**NaCuS (P4/nmm): adjusting the biaxial strain in the (001) plane to obtain a set density**

The question was at which biaxial strain in the (001) plane NaCuS (P4/nmm) would have a density of 3.80 g/cm³, to within 0.01 g/cm³. Calculations with r2SCAN in GPAW were used to answer it. For this question, the available settings were 0, +1, +2 and +3 %, and each run used one of these values.

I started at 0 %, which gave 3.93 g/cm³. At this point the value was too high. From physics, stretching a crystal usually lowers its density. Following this, +1 % was run next and gave 3.89 g/cm³. A straight line through the last two runs reached the target at about +3.3 %. The nearest available setting was +3 %, which gave 3.80 g/cm³. As this was close enough to 3.80 g/cm³, the search was finished.